**Which share of Se replaced by S gives ThSeO (P4/nmm) the wanted mean nearest-neighbour distance**

The mean nearest-neighbour distance of ThSeO (P4/nmm) was to be brought to 2.607 Å, within 0.003 Å, by choosing the share of Se replaced by S. Each run used r2SCAN in the unnamed plane-wave code. Runs were possible only at 0, 25, 50, 75 and 100 %.

Run 1 was made at 0 % and gave 2.647 Å. Since the opening run sat at the edge of the available settings and came out too high, only one direction was left to search. 25 % followed and returned 2.631 Å. The result moved toward the target but fell short. A run further on, at 50 %, gave 2.623 Å. The last step went the right way but not far enough, so the next run was at 75 %. It gave 2.607 Å. This was within the tolerance, and the search for 2.607 Å ended after four runs.

Below is the full sequence of runs, given in the order they were performed.

```
share replaced (%)  mean nearest-neighbour distance (Å)
0                                                 2.647
25                                                2.631
50                                                2.623
75                                                2.607
```